Calculations with MACE-MPA-0 in MACE 0.3.16 are used, one candidate at a time, to find which of 12 crystals of three elements reaches an elastic constant C33 of 353.03 GPa, allowing 20.00 GPa. Earlier calculations have already provided the mean nearest-neighbour distance of every candidate, summarised in the table that follows.

```
candidate  structure  mean nearest-neighbour distance (Å)
TiNiSi4         R-3m                                2.382
TaVGe2          R-3m                                2.524
MgZnSe2         R-3m                                2.702
Ti2CuRu       P4/mmm                                2.656
ScFeO3           R3c                                2.009
ZrHf5N6       P4/mmm                                2.256
Ti4VN5          R-3m                                2.099
YScN2       I4_1/amd                                2.298
TiTaC2        P4/mmm                                2.195
MnFeCo          I4mm                                2.467
NaSnP         P4/nmm                                2.792
Ta2Al3Pt        R-3m                                2.636
```

For crystals of three elements, earlier calculations indicate that where the mean nearest-neighbour distance is larger, the elastic constant C33 is mostly lower. This trend steers the search.

The first candidate is TaVGe2, with a calculated elastic constant C33 of 151.67 GPa. The value is too low, which points to a smaller mean nearest-neighbour distance. The next choice, ZrHf5N6 at 2.256 Å, yields 505.90 GPa. The last two results, taken on a straight line, point to a mean nearest-neighbour distance of about 2.372 Å, so TiNiSi4 is chosen, whose mean nearest-neighbour distance of 2.382 Å is closest among those left. It gives 270.33 GPa. A straight line through the last two results puts the target at a mean nearest-neighbour distance of about 2.338 Å. Of the candidates left, YScN2 comes nearest, at 2.298 Å, and gives 373.00 GPa. This result lies within the tolerance, and the crystal is the one sought.